Among 11 crystals that contain aluminium, we looked for a mean nearest-neighbour distance of 2.69 Å, within 0.04 Å. The mean nearest-neighbour distance was computed with MACE-MPA-0 in MACE 0.3.16 for one candidate at a time.

For each candidate, the table gives the known mean atomic mass.

| candidate | structure | mean atomic mass (u) |
|---|---|---|
| AlCoF5 | Immm | 26 |
| GaAlSb2 | Pmc2_1 | 85 |
| LaLu2AlO6 | Pmn2_1 | 61 |
| AlAu | R-3m | 112 |
| Lu4Al3GaO12 | R3 | 52 |
| LaYAl2O6 | P3m1 | 38 |
| AlHO2 | Pnma | 15 |
| AlFeCoNi | P4mm | 50 |
| AlGa2P3 | P6_3mc | 43 |
| AlCuRu2 | Pmm2 | 73 |
| AlIn3 | Cu3Au type | 93 |

We guided the choice by a trend seen in earlier results for crystals that contain aluminium. Those with a higher mean atomic mass mostly show a larger mean nearest-neighbour distance.

1. We began with AlGa2P3, which gives 2.39 Å.
2. To raise the result, we chose LaLu2AlO6, whose mean atomic mass is higher (61 u). This gives 1.99 Å.
3. The result for LaLu2AlO6 runs against the expected trend. So the mean atomic mass does not fully determine the outcome. To raise the result, we chose AlIn3, whose mean atomic mass is higher (93 u). This gives 3.26 Å.
4. To lower the result, we chose AlCuRu2, whose mean atomic mass is lower (73 u). This gives 2.61 Å.
5. A straight line through the last two results puts the target at a mean atomic mass of about 75 u. Of the remaining candidates, GaAlSb2 comes nearest (85 u). It gives 2.68 Å.

The result lies within the tolerance. This crystal is the one sought for a target of 2.69 Å, found after five runs.